### Strain along [001] under uniaxial stress needed for a given maximum zone-centre phonon frequency without LO shift in Al6SbAs3P2 (Cm)

Calculations with PET-MAD-S 1.6, run in UPET, were used to find the strain along [001] under uniaxial stress that brings the maximum zone-centre phonon frequency without LO shift of Al6SbAs3P2 (Cm) to 392.74 cm⁻¹, allowing a deviation of 0.50 cm⁻¹. Calculations for this entry are available only at -0.8, 0, +0.8 and +1.6 %.

A first calculation at −0.8 % returns 402.23 cm⁻¹. Too high at the extreme setting, so the next run moves inward. At +0.8 % the result is 392.74 cm⁻¹. This meets the target of 392.74 cm⁻¹ within the tolerance, and the search is complete.